Runs with PBEsol in VASP 6.6.1 determine the strain along [001] under uniaxial stress at which SiO2 (I4_1/amd) has a minimum direct gap of 6.84 eV, within 0.02 eV. Only the settings -2, -1, 0, +1 and +2 % are available for this search.

The search begins at +2 %, which yields 6.53 eV. The first result, from a setting at the end of the range, lies below the target. The remaining settings all lie on one side, and the search picks +1 % from them. This run returns 6.64 eV. A linear estimate from the last two runs puts the target near −0.8 %. The run at −1 %, the closest setting available, gives 6.85 eV. The value falls within the tolerance of the target, which ends the search.